To find the biaxial strain in the (001) plane at which GaN (zinc blende) has a mean nearest-neighbour distance of 1.969 Å within 0.001 Å, runs at several settings are calculated with MACE-MPA-0 in MACE. Calculations are available only at -0.75, 0, +0.75 and +1.5 %.

The calculation at 0 %, the first in the series, gives 1.965 Å.

The value found up to this point is too low. Stretching a crystal usually moves its atoms apart, so the search moves to +0.75 %, where the result is 1.969 Å. The target is reached within the tolerance, and the search finishes here.